We search 8 crystals of space group R3 for a bulk modulus of 198.52 GPa, allowing a tolerance of 6.00 GPa. Each candidate is treated individually with the unnamed plane-wave code at the r2SCAN+rVV10 level.

The mean nearest-neighbour distance of each candidate, known from earlier calculations, is listed below.

| candidate | mean nearest-neighbour distance (Å) |
|---|---|
| PbSb2O6 | 2.04 |
| MgHf2ZnO6 | 2.03 |
| YScAl2O6 | 1.97 |
| MgZnGe2O6 | 1.89 |
| MgZnSn2O6 | 2.03 |
| Hf3Te5Se | 2.78 |
| Mo3Te5Se | 2.58 |
| YSc2AlO6 | 2.00 |

Earlier results for crystals of space group R3 show that those with a larger mean nearest-neighbour distance mostly have a lower bulk modulus. This tendency guides the choice of candidates.

For the first candidate, Hf3Te5Se, the calculation yields 27.75 GPa. With the result too low, MgHf2ZnO6 is selected for its smaller mean nearest-neighbour distance (2.03 Å). Its calculated value is 171.15 GPa. From a straight line through the last two results, a mean nearest-neighbour distance of about 1.89 Å is expected to meet the target. The remaining candidate nearest to this is MgZnGe2O6, at 1.89 Å, giving 195.21 GPa. Its result meets the target of 198.52 GPa, so this is the crystal that was looked for.